The density of GaIn3O6 (R3) is to be brought to 8.511 g/cm³, within 0.100 g/cm³, by adjusting the share of In replaced by Lu. Each setting is calculated with MACE-MPA-0+D3(BJ) using MACE. Calculations are available only at the following settings: 0, 33.3, 66.7 and 100 %.

The first run, at 100 %, gives 9.239 g/cm³.

The search proceeds to 66.7 % and obtains 8.498 g/cm³. This follows from the first run, made at the edge of the range, having returned too high a value, which left only one side to explore. The result agrees with the target of 8.511 g/cm³ within the tolerance, so the search stops here.